The share of Te replaced by Se at which the lattice parameter b of GeTe (single layer) equals 4.3226 Å, to within 0.0060 Å, is found by calculations in GPAW 26.7.0 with PBE. Only the following settings are available for calculation: 0, 37.5, 50, 75 and 100 %.

A first calculation at 50 % returns 4.3373 Å. The value lies above the target. With only one run, the direction is unknown, so 100 % is tried next. It yields 4.2731 Å. Since the target falls between the values at 50 % and 100 %, the run at 75 % comes next. The result is 4.3061 Å. The search ends without a match. The neighbouring settings 50 % and 75 % give results on either side of 4.3226 Å, and both lie outside the tolerance. The nearer of the two is 50 % (4.3373 Å). Linear interpolation places the target at about 62 %.